Calculations with rev-vdW-DF2 in VASP 6.6.1 were used to find at which biaxial strain in the (001) plane the strain normal to the plane of Sr2Pb2SO3 (Fmm2) came to -2.214 %, within 0.300 %. The available settings were limited to -1.6, -0.8, +0.8 and +1.6 %, and no runs were made at other values.

The run at -1.6 % came first and gave 2.851 %. The value so far was too high. Since a crystal that is stretched in a plane usually gets thinner across it, the next run used +0.8 %, which gave -1.118 %. A linear estimate from the last two runs gave about +1.46 %, and the calculation was therefore made at +1.6 %, the nearest setting, yielding -2.152 %. The result lay within the tolerance around the target of -2.214 %, so no further run was made.